Screening crystals of space group R3m for a given band gap

Target: band gap = 5.34 eV ± 0.10 eV. Candidates: 10 crystals of space group R3m. Method: HSE06+D3 in VASP 6.6.1, one candidate per run.

Known mean nearest-neighbour distance of the candidates (earlier calculations):

```
candidate  mean nearest-neighbour distance (Å)
InTe                                     2.814
SeCO                                     1.340
AuCN                                     1.413
Bi2Te3                                   3.083
In8SeS7                                  2.526
InBiTe3                                  2.988
InBiS3                                   2.649
TeCO                                     1.413
MoSe2                                    2.506
CuCN                                     1.384
```

Rule from earlier results, limited to crystals of space group R3m: a larger mean nearest-neighbour distance mostly goes with a smaller band gap. This rule guides the choice.

The first candidate is InTe, with a band gap of 1.02 eV. Since the value lies below the target, SeCO is chosen for its smaller mean nearest-neighbour distance of 1.340 Å. It yields 5.30 eV. With this result the crystal matches the target of 5.34 eV within the tolerance, and the search stops.